## In4AsP3 (P-43m): the share of P replaced by N needed for a target mean nearest-neighbour distance

Target: a mean nearest-neighbour distance of 2.47 Å, within 0.04 Å, for In4AsP3 (P-43m). Setting varied: share of P replaced by N. Method: LDA in CP2K 2026.2. No setting other than 0, 33.3, 66.7 and 100 % can be run.

Run one, at 100 %: 2.24 Å. The opening run, at an extreme setting, gave too low a value. That leaves settings on a single side. Next is 66.7 %, with a result of 2.30 Å.

Still short of the target after a step in the right direction. Going on to 33.3 % gives 2.35 Å. Right direction, not far enough. The run at 0 % gives 2.54 Å. No setting meets the tolerance. The results for 0 % and 33.3 % bracket the target of 2.47 Å, but neither lies within tolerance. The closest is 0 %, at 2.54 Å. A straight line between the two results reaches 2.47 Å at about 12 %.